**Setting the mean nearest-neighbour distance of Co3Ni4Cu3 (P3m1) by adjustment of biaxial strain in the (0001) plane**

The task is to determine the biaxial strain in the (0001) plane at which the mean nearest-neighbour distance of Co3Ni4Cu3 (P3m1) reaches 2.520 Å, within 0.002 Å. This is addressed by calculations with EAM in LAMMPS. Only the following settings can be evaluated: -2, -1, 0, +1 and +2 %.

The starting point is +1 %. The result there is 2.513 Å.

With the result too low, the next setting is chosen on the side indicated by physics: stretching a crystal usually moves its atoms apart. The run at +2 % returns 2.519 Å. This satisfies the tolerance, and the search is concluded.